Among 8 films with (11-20) faces that contain arsenic, we look for an electron affinity of 4.4 eV with a tolerance of 0.1 eV. The electron affinity of each candidate is calculated with MS2 in GPAW 26.7.0, one at a time. All structures had first been relaxed with PBE. The properties were then calculated with another method. The following table gives the band gap of the candidates, taken from earlier calculations.

```
candidate        crystal structure    film  band gap (eV)
Ga3SbAsP(11-20)               P3m1   6.2 Å            0.4
Al2AsP(11-20)                  R3m  17.9 Å            1.3
AlAs(11-20)               wurtzite  16.2 Å            1.9
AlInAs2(11-20)                 R3m   8.4 Å            1.4
GaInSbAs(11-20)               P3m1   6.6 Å            0.8
CaGa2As2(11-20)               R-3m   4.0 Å            1.2
GaAlAs2(11-20)                 R3m   6.1 Å            0.5
GaInAs2(11-20)                 R3m   4.2 Å            1.7
```

Earlier results for films with (11-20) faces that contain arsenic show that those with a larger band gap mostly have a smaller electron affinity. This rule guides the choice of the next candidate.

First, AlInAs2(11-20) is calculated. The result is an electron affinity of 4.0 eV. The value is short of the target, so a crystal with a smaller band gap comes next. For Al2AsP(11-20), with 1.3 eV, the result is 4.4 eV. This result is within the tolerance, so this is the crystal being sought.